Which biaxial strain in the (0001) plane gives IrRu (WC type) the wanted density

The target is a density of 17.51 g/cm³ for IrRu (WC type), within 0.02 g/cm³, and the setting to find is the biaxial strain in the (0001) plane. The runs used CHGNet 0.3.0 in the chgnet package. The setup allows runs at -3.6, -2.4, -1.2 and 0 % and at no other settings.

The first run, at 0 %, gives 17.14 g/cm³.

The value so far is too low. Since stretching a crystal usually lowers its density, the next run was −2.4 %, which gave 17.41 g/cm³.

A straight line through the last two runs reaches the target at about −3.3 %. The nearest available setting is −3.6 %, which gives 17.51 g/cm³.

That is close enough to 17.51 g/cm³, so no further runs are needed.